Using rev-vdW-DF2 in VASP, we go through 13 crystals of three elements one by one, looking for a minimum direct gap of 1.7 eV within 0.1 eV.

From earlier calculations, the formation energy is already known for every candidate:

| candidate | formation energy (eV/atom) |
|---|---|
| Zn2GeTe3 (P3m1) | -0.19 |
| PtSn4S10 (P-3m1) | -0.50 |
| Zn2PbTe3 (P3m1) | -0.29 |
| ScB5N6 (P-62m) | -1.06 |
| Ge4SeS3 (Pm) | -0.36 |
| HfSeS (P3m1) | -1.54 |
| Zn2SnTe3 (P3m1) | -0.25 |
| PbBi2Te4 (R-3m) | -0.27 |
| Ge4SeS3 (Imm2) | -0.32 |
| ZnPb2I6 (P3m1) | -0.85 |
| Ge8Se7S (Cm) | -0.27 |
| NiPSe3 (R-3) | -0.12 |
| PbPTe3 (R-3) | -0.06 |

Earlier results for crystals of three elements show that those with a higher formation energy mostly have a smaller minimum direct gap, which helps choose where to look next.

To start, we calculate NiPSe3 and get 0.3 eV.

Below the target. ScB5N6 has a lower formation energy, -1.06 eV/atom, and gives 2.4 eV.

Following a straight line through the two latest results, we aim for a formation energy of about -0.75 eV/atom. That points to ZnPb2I6 (-0.85 eV/atom), which gives 1.7 eV.

So this is the one, and no further candidates need checking.